The question is which of 14 films with (110) faces has an electron affinity of 3.53 eV within 0.10 eV. To answer it, we calculate the electron affinity with WC in SIESTA, taking the candidates one by one. All crystal structures had first been relaxed with PBE, and the calculations were then carried out on those structures. From earlier calculations we already know the band gap of each candidate, as listed in the following table.

```
candidate        crystal structure                     film  band gap (eV)
SiGe(110)              zinc blende         15.9 Å, H-capped            0.9
PbSe(110)                rock salt                   13.2 Å            0.9
HfTiNi2Sn2(110)             Pmn2_1                    3.8 Å            0.2
Y2Si2O7(110)                     –   11 Å, O at the surface            4.3
AlP(110)               zinc blende                   17.5 Å            1.0
Ba2ZnMoO6(110)               Fm-3m                    8.7 Å            1.6
HfReTe2S2(110)                Imm2                    5.3 Å            0.5
Y2Si2SeO6(110)                   –  11 Å, Se at the surface            3.9
CaMgGe(110)           half-Heusler                   14.4 Å            0.7
SiSe2(110)                   I-42d                   10.6 Å            2.0
HfSnS4(110)                 I4_1/a                    4.4 Å            1.2
Y2Si2SO6(110)                    –   11 Å, S at the surface            4.2
SiGeSn2(110)                  Imm2          8.3 Å, H-capped            1.1
SnC(110)               zinc blende          3.6 Å, H-capped            3.1
```

Within films with (110) faces, earlier results show that a smaller electron affinity is mostly found together with a larger band gap, and we let this guide the choice.

We start with HfTiNi2Sn2(110), whose electron affinity comes out as 3.99 eV. This is too high, so a crystal with a larger band gap is chosen next: SiGe(110), with a band gap of 0.9 eV. It gives 3.51 eV. Since this is within the tolerance of the target, this crystal is the one we were looking for.